For AlB3N4 (Imm2), we look for the pressure at which the lattice parameter b comes to 13.2466 Å, allowing a deviation of 0.0800 Å. Each run uses PBE+D3(BJ) in VASP. Calculations are available only at the following settings: 0, 2, 4, 6 and 8 GPa.

The first run, at 6 GPa, gives 11.8434 Å. Recall that pressure usually shortens the lattice parameters. The value so far being too low, the next run takes 2 GPa, and the result is 12.5811 Å. Drawing a straight line through the last two points gives an estimate of about -1.6 GPa. We run the nearest setting, 0 GPa, and get 13.2519 Å. This is within the tolerance, so the search ends.